## Tuning the mean nearest-neighbour distance of Co3NiSi8 (R-3m) by pressure

At which pressure does Co3NiSi8 (R-3m) have a mean nearest-neighbour distance of 2.2900 Å, within 0.0040 Å? This is determined with PBE calculations in VASP. The available settings are limited to 0, 5, 10 and 20 GPa. No other values can be run.

At 0 GPa, the result is 2.3027 Å. Pressure usually brings the atoms closer together. As the value is too high, 10 GPa is the next setting to try. It gives 2.2651 Å. A linear estimate from the last two runs puts the target at about 3.4 GPa. The run at 5 GPa, the closest setting, gives 2.2828 Å. Look at 0 GPa and 5 GPa. No other setting lies between them. The target of 2.2900 Å falls between their results. But both results miss the tolerance. So the search ends with 5 GPa as the closest, at 2.2828 Å. Drawing a straight line between the two results gives about 3.2 GPa.